Locating the biaxial strain in the (0001) plane at which GaBPN (P-6m2) attains a given density

The task is to find the biaxial strain in the (0001) plane that brings the density of GaBPN (P-6m2) to 3.415 g/cm³ within 0.020 g/cm³. To this end, calculations were performed with PBE+D3(BJ) in VASP 6.6.1. The available settings are limited to -2.4, -1.2, 0, +1.2 and +2.4 %, and calculations at intermediate values are not possible.

The initial run was made at 0 % and produced 3.502 g/cm³. It is established that stretching a crystal usually lowers its density. Given that the value so far is too high, the next setting to examine is +2.4 %, and its result is 3.344 g/cm³. On a straight-line estimate through the last two results, the target lies at about +1.3 %. The next run was therefore made at +1.2 %, the nearest possible setting, and gave 3.421 g/cm³. The search is therefore complete: +1.2 % gives 3.421 g/cm³, which meets the target.